Finding a crystal with a chosen density among crystals of two elements

The task is to find, among 13 crystals of two elements, a crystal with a density of 7.44 g/cm³, to within 0.30 g/cm³. Each candidate is calculated separately with PBE in VASP.

We start from what is known. The following table lists the mean atomic mass of each candidate.

```
candidate        mean atomic mass (u)
MoS (WC type)                   64.00
Be3B2 (C2/m)                     9.73
Al3C2 (C2/m)                    20.99
CsH2 (rutile)                   44.98
SnP2 (R-3m)                     60.22
SnO3 (Im-3m)                    41.68
ZrH4 (Pmmm)                     19.05
P4C (I-4)                       27.18
MgS (C2/m)                      28.18
CsBi3 (I4/mmm)                 189.96
NaIr (Cmmm)                    107.61
Be3Br (Cm)                      26.74
HgS (CsCl type)                116.33
```

A trend from earlier results guides the choice. Among crystals of two elements, those whose mean atomic mass is higher mostly have a density that is higher.

First in line is Be3Br. The calculated density is 2.87 g/cm³. The result falls short of the target. So we look for a higher mean atomic mass and take HgS, with 116.33 u. Its result is 9.26 g/cm³. From the last two points, a straight line gives a mean atomic mass of about 90.81 u for the target. We pick NaIr, whose mean atomic mass of 107.61 u is nearest, and obtain 10.86 g/cm³. This is a setback. NaIr lands further from the target, contrary to the rule of thumb, which shows that the mean atomic mass is not the only factor. We keep searching. We are above the target, so the next crystal should have a lower mean atomic mass. CsH2 fits, with 44.98 u, and gives 2.40 g/cm³. Drawing a straight line through the last two results, we expect the target near a mean atomic mass of 82.29 u. The closest remaining candidate is MoS at 64.00 u, and it gives 7.28 g/cm³. This is within the tolerance of the target, so this crystal is the one we were looking for.